Searching crystals of two elements for a wanted net spin moment per atom

Our task is to find, among 14 crystals of two elements, a crystal whose net spin moment per atom is 0.42 μB, within 0.08 μB. We use BLYP in SIESTA 5.4.2 and calculate one candidate after another. Keep in mind that the structures were first relaxed with PBE, and only then were the values calculated with another method. Here is the density of states near the Fermi level for each candidate, as found in earlier calculations:

| candidate | structure | DOS within 0.2 eV of the Fermi level (states/eV per atom) |
|---|---|---|
| Fe4Co | I4/m | 0.52 |
| Ni3Cu | R-3m | 1.39 |
| Mn3Ge | Cu3Au type | 1.16 |
| Fe4Pd | R-3m | 0.92 |
| FeNi3 | Cu3Au type | 0.74 |
| Fe4Ni | R-3m | 0.99 |
| Fe4Co | R-3m | 0.51 |
| GaRu3 | P6_3/mmc | 1.41 |
| Ni3Cu | I4/mmm | 1.25 |
| FeCu3 | Fm-3m | 0.56 |
| Fe3Ge | Cu3Au type | 0.75 |
| CrSe | NiAs type | 0.54 |
| Co3Ir2 | Immm | 1.30 |
| Ni2Pd | Immm | 1.68 |

To choose well, we use what earlier results show for crystals of two elements, namely that a higher density of states near the Fermi level mostly comes with a smaller net spin moment per atom. For CrSe, the first one we try, the net spin moment per atom is 1.92 μB. The value is above the target. We move to a higher density of states near the Fermi level and pick Ni3Cu (I4/mmm), with 1.25 states/eV per atom, which gives 0.38 μB. That is the crystal we wanted. The search ends here.